The task is to find the strain along a shortest lattice vector under uniaxial stress at which InS (single layer) has an ionisation energy of 6.29 eV, allowing a deviation of 0.01 eV. To do so, we perform calculations with PBEsol in GPAW 26.7.0. It should be kept in mind that runs are possible at 0, +1.5, +3 and +4.5 % and at no other settings.

A first calculation is made at 0 %. The result is 6.42 eV. Since the first run sat at the edge of the available settings and its value was too high, the remaining settings all lie on one side. Of these, +1.5 % is tried next and gives 6.38 eV. If we draw a straight line through the last two runs, it meets the target at roughly +4.9 %. We therefore take the nearest available setting, +4.5 %, and obtain 6.29 eV. The result meets the target of 6.29 eV within the tolerance, and no further runs are needed.